**Searching crystals of four elements for a target Debye temperature**

Question: which of 11 crystals of four elements reaches a Debye temperature of 363.12 K, within 10.00 K? Candidates are taken one by one and calculated with MACE-MPA-0 in MACE 0.3.16.

The table below gives the known mean atomic mass of each candidate.

```json
[
  {"candidate": "LuAl2GaO6", "structure": "R3", "mean atomic mass (u)": 39},
  {"candidate": "Li4Zn4AsP3", "structure": "P-43m", "mean atomic mass (u)": 38},
  {"candidate": "AgSnBO4", "structure": "I-4", "mean atomic mass (u)": 43},
  {"candidate": "LaCuPO", "structure": "R-3m", "mean atomic mass (u)": 62},
  {"candidate": "Ni2PtTeO6", "structure": "R3", "mean atomic mass (u)": 54},
  {"candidate": "AlGaTlP3", "structure": "Imm2", "mean atomic mass (u)": 66},
  {"candidate": "ZnCoRuGe", "structure": "F-43m", "mean atomic mass (u)": 75},
  {"candidate": "HfTi2MoO8", "structure": "C2/m", "mean atomic mass (u)": 42},
  {"candidate": "Cd4HgSe2S3", "structure": "R3m", "mean atomic mass (u)": 90},
  {"candidate": "ZnCdSi4O10", "structure": "Amm2", "mean atomic mass (u)": 28},
  {"candidate": "Al4Ga2As5P", "structure": "Cm", "mean atomic mass (u)": 54}
]
```

To choose among the candidates, we use what earlier results show for crystals of four elements: a higher mean atomic mass mostly comes with a lower Debye temperature.

1. Candidate 1 is LuAl2GaO6. The calculation gives 575.86 K.
2. Since the value lies above the target, we take AlGaTlP3, whose mean atomic mass is higher at 66 u. Its result is 308.40 K.
3. Through the last two results a straight line suggests a mean atomic mass near 60 u. LaCuPO, at 62 u, is the nearest of the remaining candidates and gives 363.24 K.

This crystal is the one that was looked for, so the search stops here.